Using VASP 6.6.1 with PBE, we change the share of Bi replaced by Sb for Ba2ZnBi2 (Ibam) until its formation energy lies within 0.0060 eV/atom of -0.7669 eV/atom. Runs can be done only at 0, 25, 50, 75 and 100 %.

We start at 100 % and obtain -0.8707 eV/atom.

An extreme setting was tried first. Its result falls short of the target, which leaves settings on one side only. Next: 50 %, with -0.8089 eV/atom.

A linear estimate based on the last two runs gives about 16 %. The closest setting available is 25 %, with -0.7798 eV/atom.

Right direction, too small a step. The next run is further on, at 0 %, and gives -0.7512 eV/atom.

Between the neighbouring settings 0 % and 25 % the result passes -0.7669 eV/atom, yet both miss the tolerance. The nearer is 25 % at -0.7798 eV/atom, and interpolating between them gives roughly 14 %.

Table of the runs described above, in the order made:

| share replaced (%) | formation energy (eV/atom) |
|---|---|
| 100 | -0.8707 |
| 50 | -0.8089 |
| 25 | -0.7798 |
| 0 | -0.7512 |